This section looks for the pressure that gives Y2Sc2AlN5 (R3m) a change in volume per atom of −8.31 %, within 0.30 %. All runs use PBEsol in CP2K. Calculations are available only at 5, 10, 15 and 20 GPa.

The first run is at 15 GPa. It gives −6.56 %.

This is above the target. A second point is needed to see the trend. At 10 GPa the value is −4.61 %.

A linear estimate from the last two runs puts the target near 19.5 GPa. The closest setting that can be used is 20 GPa. The run there gives −8.33 %.

The tolerance is met. The search took three runs in total.